# Search over biaxial strain in the (100) plane for a target density in Ti2TaPd3Ge3 (Amm2)

Search log for Ti2TaPd3Ge3 (Amm2): which biaxial strain in the (100) plane gives a density of 9.23 g/cm³, with a tolerance of 0.01 g/cm³? Each point is a PBE calculation in SIESTA. Available settings for the runs: -1.5, 0, +1.5 and +3 %, and no others.

The search starts at −1.5 %, which gives 9.48 g/cm³. With the value too high and the fact that stretching a crystal usually lowers its density, 0 % is the next setting to run. It yields 9.36 g/cm³.

Fitting a straight line to the last pair of runs points to about +1.6 %. At +1.5 %, the nearest setting on offer, the result is 9.27 g/cm³. Still short of the target, though the direction was right. Next is +3 %, with 9.21 g/cm³. Between the neighbouring settings +1.5 % and +3 % the result passes 9.23 g/cm³, but neither run lands within tolerance. Best available is +3 % (9.21 g/cm³). Interpolating linearly gives about +2.5 %.